### Matching a wanted net spin moment per atom across crystals that contain iron

The task: find one of 10 crystals that contain iron whose net spin moment per atom is 0.395 μB, within 0.050 μB. We calculate candidates one by one with PBE in VASP 6.6.1.

Here is the volume per atom of each candidate, as known from earlier calculations.

| candidate | volume per atom (Å³) |
|---|---|
| Nb2FeGe4 (Cmcm) | 16.2 |
| Ti3NbFe2B (Fd-3m) | 13.9 |
| NaFeO2 (C2/m) | 10.9 |
| Fe3Co2NiB2 (P2_1) | 9.6 |
| Fe2Co4W6B (Fd-3m) | 12.5 |
| In7FeIr2 (Fmm2) | 21.6 |
| Li2InFeS4 (I-4m2) | 17.9 |
| Fe21Mo2C6 (Fm-3m) | 9.9 |
| MnFe3P2 (Pm) | 11.3 |
| YFe3NiC (P6/mmm) | 12.4 |

We draw on earlier results for crystals that contain iron. In these, a larger volume per atom mostly means a smaller net spin moment per atom. That steers the choice.

Candidate one is MnFe3P2. The calculation gives 1.169 μB.

Too high. Nb2FeGe4 has a larger volume per atom, 16.2 Å³. Its result is 0.380 μB.

That matches the target of 0.395 μB, and we stop here after two runs.